**Target effective hole mass: a search among crystals that contain hafnium**

The question is which of 9 crystals that contain hafnium has an effective hole mass of 1.2 mₑ, within 0.1 mₑ. We calculate the effective hole mass one candidate at a time with r2SCAN in the unnamed plane-wave code.

The band gap for each candidate is already known from earlier calculations:

| candidate | band gap (eV) |
|---|---|
| HfSi4GeN8 (Pm) | 3.305 |
| Hf3SnO8 (Immm) | 3.413 |
| HfRhBi (half-Heusler) | 0.520 |
| KScHf2O6 (Amm2) | 4.004 |
| ZrHf2Ti4SnO16 (C2) | 3.400 |
| ScHfTaO6 (P4_2nm) | 3.982 |
| ZrHfGe2O8 (Cm) | 4.543 |
| HfPbO3 (P4/mbm) | 2.628 |
| ZrHfSi2O8 (I-4m2) | 5.327 |

Earlier work on crystals that contain hafnium gives a useful rule of thumb: larger band gap, mostly larger effective hole mass. That is what steers the next pick.

We start with ScHfTaO6. Its effective hole mass is 2.1 mₑ.

Too high. Next is HfPbO3, whose band gap is smaller at 2.628 eV, and it gives 0.9 mₑ.

A linear estimate from the last two points lands at about 2.966 eV for band gap. The closest remaining candidate is HfSi4GeN8 (3.305 eV), which gives 1.2 mₑ.

So this is the one, and the search ends here.